### On the pressure at which Sr2MgNb2PbO9 (P-3m1) attains a prescribed lattice parameter c

At what pressure does the lattice parameter c of Sr2MgNb2PbO9 (P-3m1) come to 7.0099 Å, within a tolerance of 0.0100 Å? This is settled by calculations at the PBE level in the unnamed code. Calculations are, however, available only at 0, 5, 10, 15 and 20 GPa, so the answer must be drawn from these settings alone.

The calculation at 10 GPa returns 6.8629 Å. It is known that pressure usually shortens the lattice parameters. As the result obtained so far is too low, the search moves accordingly to 0 GPa, where the value is 7.0083 Å. The target of 7.0099 Å is thereby met to within the tolerance, and the search stops here.